For AlBAsN (P-6m2), the biaxial strain in the (0001) plane is varied until the volume per atom comes within 0.02 Å³ of 15.60 Å³, with each setting calculated in UPET at the PET-OMat-S+D3(BJ) level. Calculations can be performed only at -0.5, 0, +0.5 and +1 %.

Starting at 0 %, the first result is 15.35 Å³. The value obtained so far is too low. Since stretching a crystal usually gives it more volume, the next run is made with +0.5 %, which gives 15.48 Å³. The last two runs are joined by a straight line, which meets the target at roughly +0.96 %. A run at +1 %, the nearest available setting, yields 15.61 Å³. This is within the tolerance around the target of 15.60 Å³, and the search is ended after three runs.